For HfS2 (CdI2 type), the number of layers giving a minimum direct gap of 1.883 eV within 0.008 eV is located with LDA (VWN) calculations in FLEUR. Structures relaxed beforehand with PBE+D3(BJ) were used. Runs are restricted to 1, 2, 3 and 4 layers, and no other settings can be used.

Starting at 3 layers, the result is 1.756 eV.
Too low. A second run at 1 layer is needed to establish the direction and gives 1.881 eV.
This result lies within the tolerance of the target value, so no further runs were made.